**Selecting crystals that contain silicon by Debye temperature**

Which of 9 crystals that contain silicon has a Debye temperature of 399.29 K, within 20.00 K? Candidates are calculated one after another with PET-OMAD-S in UPET 0.3.1. The table lists the volume per atom for each candidate, known from earlier calculations.

```
candidate   structure  volume per atom (Å³)
Mo4SiGe7           Pm                 15.24
CoSi            P2_13                 10.54
YCo2Si2        I4/mmm                 14.19
MgSiN2           P3m1                 10.89
ZrNiSi           Pnma                 14.59
TaSiC2            R3m                 12.20
SrPt2Si        P6_222                 19.82
ZrTa3Si4           Pm                 15.53
Mg3ZnSi4N8         P1                 10.57
```

In earlier results for crystals that contain silicon, crystals whose volume per atom is larger mostly had a lower Debye temperature. The search follows this rule within the family.

Starting with SrPt2Si gives 251.49 K.

The value is below the target. A candidate with a smaller volume per atom, ZrTa3Si4 at 15.53 Å³, gives 402.37 K.

This is the crystal the search was looking for, found after two runs.